## Determination of the biaxial strain in the (0001) plane that sets the band gap of Bi2S3 (R-3m)

Question: at which biaxial strain in the (0001) plane does the band gap of Bi2S3 (R-3m) reach 0.60 eV, within 0.01 eV? Calculations with vdW-DF-cx in Quantum ESPRESSO 7.5 are used to answer it. All calculations start from structures relaxed earlier with r2SCAN+D3(BJ). The available settings are restricted to -1.5, -0.75, 0, +0.75 and +1.5 %.

A first calculation at -1.5 % gives 0.78 eV. Because the starting setting lies at the edge of the range and its result is too high, the remaining settings all lie on one side. Of these, -0.75 % is run next and yields 0.73 eV.

A straight line through the last two runs reaches the target at about +1.20 %. The nearest available setting is +1.5 %, which gives 0.58 eV. Between -0.75 % and +1.5 % the value crosses the target. At +0.75 % the result is 0.63 eV. Between +0.75 % and +1.5 % there is no further setting, and the target of 0.60 eV lies between their two results. Neither result is within the tolerance. The best available result is 0.58 eV for +1.5 %. A straight line through both results crosses 0.60 eV at about +1.20 %.